## Finding the strain along [100] under uniaxial stress that gives W2TeS3 (Imm2) a chosen minimum direct gap

This section describes a search: at which strain along [100] under uniaxial stress does the minimum direct gap of W2TeS3 (Imm2) come to 0.553 eV, within 0.004 eV? The calculations were done with rev-vdW-DF2, using CP2K. The choice is limited to -0.5, 0, +0.5 and +1 %. Runs at other settings are not possible.

A first run at 0 % yields 0.583 eV. This is too high, and one run does not tell us which way to go, so a second run is made at +1 %. It gives 0.525 eV.

The last two points, joined by a straight line, suggest about +0.52 %. We take the nearest available setting, +0.5 %, which gives 0.554 eV. This meets the target of 0.553 eV within the tolerance, so no further runs are needed.